Calculations with revPBE in GPAW 26.7.0 are used to find which of 15 crystals of four elements has an effective hole mass of 0.825 mₑ to within 0.050 mₑ, treating one candidate at a time. The crystal structures had been relaxed with PBEsol beforehand. The band gap of each candidate is known from earlier calculations and is listed below.

```json
[
  {"candidate": "YAlGaN3", "structure": "Cm", "band gap (eV)": 2.47},
  {"candidate": "Hf2TiSiO8", "structure": "I-4m2", "band gap (eV)": 3.70},
  {"candidate": "Si4GeSnN8", "structure": "Pm", "band gap (eV)": 2.83},
  {"candidate": "SrTi2PbO6", "structure": "P4mm", "band gap (eV)": 1.96},
  {"candidate": "MgZn2CdS4", "structure": "P3m1", "band gap (eV)": 1.83},
  {"candidate": "CdGeH2O4", "structure": "Pm", "band gap (eV)": 1.35},
  {"candidate": "Cd6TeSe4S", "structure": "Cm", "band gap (eV)": 0.58},
  {"candidate": "LuYAl2O6", "structure": "P-3m1", "band gap (eV)": 3.71},
  {"candidate": "AlGa2SbP2", "structure": "Imm2", "band gap (eV)": 0.86},
  {"candidate": "AlGa10SbP12", "structure": "P1", "band gap (eV)": 0.37},
  {"candidate": "GePbSeS", "structure": "Pmc2_1", "band gap (eV)": 0.82},
  {"candidate": "Ga6SbAsP4", "structure": "Pm", "band gap (eV)": 0.61},
  {"candidate": "GaBPN", "structure": "P3m1", "band gap (eV)": 0.57},
  {"candidate": "B6Sb2AsP3", "structure": "Pm", "band gap (eV)": 0.57},
  {"candidate": "Ga4In2As3P3", "structure": "Cm", "band gap (eV)": 0.68}
]
```

The choice of the next candidate is guided by earlier results for crystals of four elements, in which a larger band gap is mostly accompanied by a larger effective hole mass.

The first calculation concerns Hf2TiSiO8. Its effective hole mass comes out at 3.830 mₑ.

To bring the result down, a candidate with a smaller band gap is needed. The next calculation is for AlGa10SbP12, with a band gap of 0.37 eV, and gives 0.859 mₑ.

With this result inside the tolerance, the search identifies this crystal as the one sought.